Target: a density of states near the Fermi level of 0.846 states/eV per atom, within 0.030 states/eV per atom, among 11 crystals of two elements. Candidates are calculated one at a time with PBE+D3 in VASP.

For each candidate, the mean nearest-neighbour distance is already available from earlier calculations. Values are listed below.

| candidate | structure | mean nearest-neighbour distance (Å) |
|---|---|---|
| Sr3Hg | Fm-3m | 3.699 |
| SbO2 | fluorite | 2.284 |
| Sr3Cd | Fm-3m | 3.742 |
| Cu3P | P6_3/mmc | 2.308 |
| CdCu | P4mm | 2.652 |
| CaTl3 | Cu3Au type | 3.404 |
| LaSb | rock salt | 3.248 |
| ZnAu | CsCl type | 2.741 |
| LaMg | CsCl type | 3.380 |
| BP | rock salt | 2.145 |
| LaAg | CsCl type | 3.287 |

Guide for the choice: in earlier results on crystals of two elements, those with a larger mean nearest-neighbour distance mostly had a higher density of states near the Fermi level.

Starting with CaTl3, the calculation gives 0.571 states/eV per atom. The value is too low. Sr3Cd, with a larger mean nearest-neighbour distance of 3.742 Å, comes next and gives 0.933 states/eV per atom. A straight line through the last two results puts the target at a mean nearest-neighbour distance of about 3.661 Å. Nearest among those left: Sr3Hg (3.699 Å), giving 0.856 states/eV per atom. This is the crystal that was sought. The search ends.